This section determines the biaxial strain in the (100) plane for which the effective electron mass of Li2TeO3 (Cc) is 1.32 mₑ within 0.02 mₑ. All runs use mBJ in VASP. The calculations used crystal structures relaxed with LDA. Runs are available at -0.5, 0, +0.5 and +1 % and at no intermediate or further settings.

The run at 0 % is the first and gives 1.40 mₑ. This is too high. Since one run does not show which direction to go, a second run is made at −0.5 %. It gives 1.60 mₑ.

Since the last step was in the wrong direction, +0.5 % on the other side is tried next. The result is 1.32 mₑ. This meets the target within the tolerance. The search stops here, with three runs made in total.

The table below records each of the runs described above in the sequence in which they were carried out.

```
strain (%)  electron mass (mₑ)
0                         1.40
−0.5                      1.60
0.5                       1.32
```